## Screening of films that contain cobalt for a chosen density of states near the Fermi level

I wanted to find which of 11 films that contain cobalt has a density of states near the Fermi level of 0.54 states/eV per atom, within 0.03 states/eV per atom, calculating the density of states near the Fermi level for one candidate at a time with PBE in VASP.

From earlier calculations I already have the mean nearest-neighbour distance for every candidate, as shown in the following table.

| candidate | crystal structure | film | mean nearest-neighbour distance (Å) |
|---|---|---|---|
| CoNi3Pd2(010) | Amm2 | 5.6 Å | 2.455 |
| CoCu(100) | C2/m | 4.1 Å | 2.422 |
| CoPtSiGe(100) | P2_1 | 4.8 Å | 2.379 |
| FeCo4(110) | I4/mmm | 7.1 Å | 2.440 |
| Al3CoNiAg(11-20) | P3m1 | 4.2 Å | 2.485 |
| Co2ReWP2(100) | Pmn2_1 | 3.8 Å | 2.283 |
| VCoSi(010) | Pnma | 7.1 Å | 2.302 |
| Fe3CoNi2(010) | C2/m | 5.4 Å | 2.411 |
| CoCuSi2(100) | Pmn2_1 | 5.1 Å | 2.251 |
| CoNiPt2(110) | Pmmm | 8.7 Å | 2.589 |
| Co2Cu(0001) | – | 12 Å, Cu at the surface | 2.452 |

Earlier results for films that contain cobalt show that those with a larger mean nearest-neighbour distance mostly have a higher density of states near the Fermi level. I use this to guide the choice.

Starting candidate: CoNiPt2(110), result 1.26 states/eV per atom. Since the value exceeds the target, I took CoCuSi2(100), whose mean nearest-neighbour distance is smaller at 2.251 Å. The result was 0.47 states/eV per atom. A straight line through the last two results puts the target at a mean nearest-neighbour distance of about 2.281 Å. Of the remaining candidates, Co2ReWP2(100) comes nearest (2.283 Å), and it gave 1.10 states/eV per atom. The search closes without a match. Judging by the guiding rule and what I have computed so far, the mean nearest-neighbour distance of the wanted crystal should be between 2.251 Å and 2.283 Å. Among the candidates I have not yet tried, none lies in this window. The nearest value I obtained was CoCuSi2(100)'s, at 0.47 states/eV per atom.